Selecting among crystals of space group P2/m by degree of spin polarisation near the Fermi level

We look among 11 crystals of space group P2/m for one with a degree of spin polarisation near the Fermi level of 22.1 %, to within 3.0 %. Each candidate is calculated separately with LDA in SIESTA. Structural relaxation was done separately, with PBEsol, ahead of the calculations reported here. For each candidate the mean atomic mass is known in advance. The values are as follows.

```
candidate   mean atomic mass (u)
MnGaSe2Br                  72.50
CoRh                       80.92
Ni7Pd                      64.66
MnFe3NiPt3                108.30
MnFeCo3Pd3                 75.86
Mn3Ni2Pd                   64.77
MnFeNi3Pd3                 75.77
Co5Ni                      58.89
MnCoAs4                    68.93
MnFePd3Pt3                126.91
Fe3CoNiPt3                108.80
```

Earlier results for crystals of space group P2/m show that those with a higher mean atomic mass mostly have a lower degree of spin polarisation near the Fermi level. We use this to guide the choice of the next candidate.

We start with MnCoAs4. It gives 53.6 %.

To bring the value down toward the target, we try a higher mean atomic mass. MnFe3NiPt3, at 108.30 u, gives 22.7 %.

That result is within the tolerance, so this crystal is the one sought.